The task: find one of 11 crystals of three elements whose Young's modulus is 52.00 GPa, within 5.00 GPa. We calculate candidates one by one with SevenNet-0 in SevenNet. We already know the volume per atom of every candidate from earlier calculations. Here they are.

| candidate | structure | volume per atom (Å³) |
|---|---|---|
| Sc5InO9 | Cm | 11.678 |
| Zr10Al3Sn3 | P-62m | 22.192 |
| SrMgO4 | P2_1/c | 12.368 |
| GeSnO4 | Cmmm | 11.147 |
| Fe2CoPt | Cmmm | 12.515 |
| Cd6SeS5 | P3m1 | 26.851 |
| Ge6SeS5 | P2/m | 21.042 |
| YCrO3 | R3c | 11.590 |
| Fe2Sb2O7 | C2/m | 14.590 |
| Fe6Ge2B | P-62m | 11.173 |
| Zn3Cu2O5 | R3m | 12.122 |

Among crystals of three elements, a larger volume per atom mostly goes with a lower Young's modulus, as earlier results show. This guides our next pick.

1. The search begins with Fe6Ge2B, at a Young's modulus of 147.22 GPa.
2. Too high. Ge6SeS5 has a larger volume per atom, 21.042 Å³. Its result is 51.50 GPa.

This crystal fits the target of 52.00 GPa. We end the search here.